# Looking for the right band gap among crystals of three elements

Which of these 14 crystals of three elements has a band gap of 0.841 eV, within 0.060 eV? We find out by calculating band gap for one candidate after another with PW91 in VASP 6.6.1. The geometries come from an earlier relaxation with PBEsol.

The table below gives the mean atomic mass for all candidates, known in advance.

```
candidate,structure,mean atomic mass (u)
NiAuS2,R-3m,79.95
Al2NiCu,Imm2,44.05
GaIn2As3,I-4m2,87.35
LiHS,Ama2,13.34
Al2CS,R3m,24.51
InAlN2,I-42d,42.45
CoCuAg,P3m1,76.78
MgSiSe3,R3c,57.86
ZnCd7S8,P3m1,69.30
AlIn5Pd3,P3m1,102.26
MnRh2O4,spinel,46.39
Nb4MoN5,R-3m,53.76
Al3SbAs2,P3m1,58.76
Al2AsP,R3m,39.96
```

Looking at earlier results for crystals of three elements, we see that a higher mean atomic mass usually comes with a smaller band gap. That tells us where to look.

Our first calculation is for CoCuAg, and it gives 0.000 eV. Too low. Next is Nb4MoN5, whose mean atomic mass is lower at 53.76 u, and it gives 0.000 eV. This is too low. A crystal with a lower mean atomic mass is next. This is Al2CS, with a mean atomic mass of 24.51 u. It gives 0.875 eV. That matches the target of 0.841 eV within the tolerance, so this crystal is the one we wanted.